# Selecting among crystals that contain chlorine by band gap

Calculations with HSE06 in Quantum ESPRESSO 7.5 are used to find, among 8 crystals that contain chlorine, one whose band gap is 4.6 eV within 0.1 eV. Candidates are taken one at a time. The structures used had previously been relaxed with PBE+D3(BJ). For every candidate, the mean atomic mass is known in advance:

```json
[
  {"candidate": "ZrHfCl8 (P2)", "mean atomic mass (u)": 55.3},
  {"candidate": "Ca2H2BrCl (P4mm)", "mean atomic mass (u)": 32.9},
  {"candidate": "CdCl2 (R-3m)", "mean atomic mass (u)": 61.1},
  {"candidate": "TiCl4 (P2/c)", "mean atomic mass (u)": 37.9},
  {"candidate": "MgCl2 (Pmma)", "mean atomic mass (u)": 31.7},
  {"candidate": "MgCl2 (P-4m2)", "mean atomic mass (u)": 31.7},
  {"candidate": "MgCl2 (CdI2 type)", "mean atomic mass (u)": 31.7},
  {"candidate": "HfTiCl8 (P2)", "mean atomic mass (u)": 51.0}
]
```

For crystals that contain chlorine, previous results indicate that the mean atomic mass and the band gap tend to move in opposite directions, a higher mean atomic mass mostly accompanying a smaller band gap. The next candidate is chosen with this in mind.

The first calculation, for MgCl2 (CdI2 type), yields 6.9 eV. The result is above the target, which points to a crystal with a higher mean atomic mass. ZrHfCl8, whose mean atomic mass is 55.3 u, gives 4.8 eV. The value is too high. A crystal with a higher mean atomic mass is taken next, CdCl2 (61.1 u), and gives 4.6 eV. The search therefore ends here, after three runs, with this crystal as the answer.